To pin down the pressure at which Zr5Si2C3 (R-3m) had a density of 5.94 g/cm³, within 0.02 g/cm³, a series of PET-OMat-S runs was made in UPET 0.3.1. Only a fixed set of settings was available for the simulations: 0, 3, 6 and 12 GPa.

The first run, at 6 GPa, gave 6.03 g/cm³. The value so far was too high. Since pressure raises the density, the next run used 0 GPa, which gave 5.82 g/cm³.

The last two runs, joined by a straight line, pointed to roughly 3.4 GPa. At 3 GPa, the closest setting on offer, the result was 5.93 g/cm³. The value was within the tolerance of the target, which ended the search after three runs.